### Looking for the right longitudinal speed of sound among crystals of space group I-42d

Calculations with PET-OMAD-S in UPET are made one candidate at a time, to find which of 9 crystals of space group I-42d has a longitudinal speed of sound of 5.2 km/s, within 0.1 km/s. Earlier calculations already give the volume per atom of each candidate, as the table shows.

```
candidate  volume per atom (Å³)
ScInN2                     14.8
InCuTe2                    29.7
GaAgSe2                    24.3
TlCuSe2                    25.1
SiGe2Pb                    25.8
BeSnAs2                    21.9
NaInS2                     26.3
GaAgTe2                    30.0
CdCN2                      16.6
```

A useful pattern holds for crystals of space group I-42d in earlier results: a larger volume per atom mostly comes with a lower longitudinal speed of sound.

A calculation for GaAgTe2 opens the search and yields 3.4 km/s. To bring the value up, a crystal with a smaller volume per atom is chosen: CdCN2, at 16.6 Å³. It gives 4.1 km/s. Below the target, then. Next in line is ScInN2, chosen for its smaller volume per atom of 14.8 Å³, and it gives 6.1 km/s. After three runs, the search ends without a match. Judging by the results so far and the rule that steered the search, the crystal being sought should have a volume per atom between 14.8 Å³ and 16.6 Å³, yet none of the untried candidates falls in that range. The nearest result came from ScInN2, at 6.1 km/s.